At what biaxial strain in the (10-10) plane does La2Se2S (P-6m2) have a volume per atom of 34.476 Å³, within 0.030 Å³? Calculations with r2SCAN in VASP answer this. Calculations are available only at the following settings: -1.5, -1, -0.5 and 0 %.

Starting at 0 % yields 34.917 Å³.

So far the result is too high, and stretching a crystal usually gives it more volume. The search therefore moves to -1 %, which gives 34.571 Å³.

Drawing a straight line through the two latest results puts the target near -1.27 %. At -1.5 %, the nearest setting, the result is 34.401 Å³.

Between -1.5 % and -1 %, which are neighbours among the available settings, the result passes through 34.476 Å³, yet neither run lands within the tolerance. The search ends with -1.5 % as the closest, at 34.401 Å³. Interpolating linearly gives about -1.28 %.